The target is a uniaxial stress of −2.438 GPa for MgZn3O4 (P3m1), within 0.300 GPa, and the setting to find is the strain along [0001] under uniaxial stress. The runs used PBEsol in VASP. The available settings for runs are -2, -1, +1 and +2 %, and no others.

I started at +1 %, which gives 1.337 GPa. The value so far is too high. Since more stretching needs more tensile stress, the next run was −2 %, which gave −2.366 GPa. That is close enough to −2.438 GPa, so no further runs are needed.